## A crystal with a target volume per atom among crystals that contain europium

Among 9 crystals that contain europium, a crystal with a volume per atom of 21.7 Å³ is sought, with a tolerance of 0.3 Å³. Each candidate is calculated in turn, using MACE-MPA-0 in MACE 0.3.16.

Each candidate's mean atomic mass is already available. The values are given below.

```
candidate          mean atomic mass (u)
Eu2MgO3 (Immm)                       63
EuAl3Ru2 (P6/mmm)                    73
EuZnCdP2 (P3m1)                      78
CaEu (WC type)                       96
EuRh2As2 (I4/mmm)                   102
Eu3Sb5O12 (I-43m)                    63
NaEuGa6 (P4/mmm)                     74
EuAlGe (P-6m2)                       84
BaEu3O4 (Pm-3m)                      82
```

Among crystals that contain europium, a higher mean atomic mass mostly goes with a larger volume per atom, as earlier results show. The search uses this to choose the next candidate.

The first candidate, CaEu, gives 42.8 Å³.

The result is above the target. The next candidate, Eu3Sb5O12, has a lower mean atomic mass of 63 u and gives 16.6 Å³.

A straight line through the last two results puts the target at a mean atomic mass of about 69 u. Of the crystals left, EuAl3Ru2 comes nearest (73 u) and gives 17.8 Å³.

Being below the target, this calls for a candidate with a higher mean atomic mass. EuZnCdP2, at 78 u, gives 21.7 Å³.

The result meets the target of 21.7 Å³ within the tolerance. This crystal is the one sought, and the search ends after four runs.